## Control of the Young's modulus of ZnTe (zinc blende) by share of Te replaced by S

Calculations with PBEsol in VASP were used to find the share of Te replaced by S at which ZnTe (zinc blende) has a Young's modulus of 81 GPa, within 1 GPa. No setting other than 0, 25, 50, 75 and 100 % is accessible to the calculations.

At 25 %, the first calculation gave 67 GPa.

Since one run alone gives no direction and the value was too low, a second run followed at 75 %. It yielded 81 GPa. This meets the tolerance. In total, the search required two runs.